Using PET-MAD-S 1.6 in UPET 0.3.1, the share of Te replaced by S was adjusted from run to run to bring the maximum zone-centre vibration frequency of ZnHg2Te3 (Imm2) to 177.5 cm⁻¹, within 7.0 cm⁻¹. The available settings are limited to 0, 33.3, 66.7 and 100 %.

The first run, at 100 %, gives 307.3 cm⁻¹. The first run used a setting at one end of the available range, and its value was too high. Only settings on one side therefore remain, and the next is 33.3 %, which gives 288.1 cm⁻¹.

The change was in the right sense but insufficient, so 0 % is tried, with a result of 174.4 cm⁻¹. With 174.4 cm⁻¹ at 0 %, the condition is satisfied and the search ends after three runs.